The task is to find the strain along [111] under uniaxial stress at which the uniaxial stress of RuSi (P2_13) reaches 4.45 GPa, within 1.00 GPa. Calculations with PBEsol in GPAW answer it. Settings are fixed in advance. They are -3, -1.5, +1.5 and +3 %, and runs are possible at these only.

First run: at −3 %, the value is −11.36 GPa. The value so far is too low. It is known that more stretching needs more tensile stress. The next setting is therefore +1.5 %. It gives 5.10 GPa. This lies within the tolerance. The search took two runs.